Locating the strain along [0001] under uniaxial stress at which TaNbN2 (P-6) attains a target density

We determine the strain along [0001] under uniaxial stress at which the density of TaNbN2 (P-6) reaches 11.05 g/cm³ within 0.02 g/cm³, using PBE calculations in Quantum ESPRESSO 7.5. Calculations are available only at the following settings: -4.5, -3, -1.5 and 0 %.

The search starts at 0 %, giving 10.85 g/cm³. The result so far is too low. Given that stretching a crystal usually lowers its density, -3 % is chosen next and yields 11.05 g/cm³. This meets the target of 11.05 g/cm³ within tolerance, and the search stops.